## Locating a target density among crystals that contain tin

Among 12 crystals that contain tin, one with a density of 4.6 g/cm³ to within 0.2 g/cm³ is sought. Each candidate in turn is calculated with PET-MAD-S 1.6 in UPET.

The candidates and their known mean atomic masses are as follows.

| candidate | structure | mean atomic mass (u) |
|---|---|---|
| Nb8Ni2SiSn | P422 | 84.0 |
| GeSn | zinc blende | 95.7 |
| Si4Ge7Sn | Cm | 61.6 |
| CuAu2Sn | Heusler | 144.0 |
| Si7Ge3Sn2 | Cm | 54.3 |
| Ba3TiSn2O9 | P-3m1 | 56.1 |
| Si4SnC5 | I-4 | 29.1 |
| LiMgPtSn | F-43m | 86.3 |
| Mg3ZnSi2Sn2N8 | C2 | 34.0 |
| Si2Sn | Imma | 58.3 |
| Zn2SnPCl3 | P4/mmm | 55.3 |
| AgSn | R-3m | 113.3 |

Among crystals that contain tin, a higher mean atomic mass has mostly gone together with a higher density in earlier results, and the choice of candidates follows this trend. For Nb8Ni2SiSn, the first candidate, the calculated density is 8.2 g/cm³. This is too high, so a crystal with a lower mean atomic mass comes next: Mg3ZnSi2Sn2N8, with a mean atomic mass of 34.0 u. It gives 4.7 g/cm³. This crystal meets the target, and the search ends after two runs.